Search over strain along [001] under uniaxial stress for the volume per atom of GaAlAs2 (P-4m2)

Goal: find the strain along [001] under uniaxial stress at which the volume per atom of GaAlAs2 (P-4m2) reaches 22.38 Å³, within 0.01 Å³. Calculations with LDA in VASP. The available settings are -1, 0, +1 and +2 %, and no others can be run.

The first calculation, at +2 %, returns 22.46 Å³.

Current result: too high. Because stretching a crystal usually gives it more volume, +1 % is the setting to try next. The run gives 22.38 Å³.

This is within tolerance of the target, so the search ends.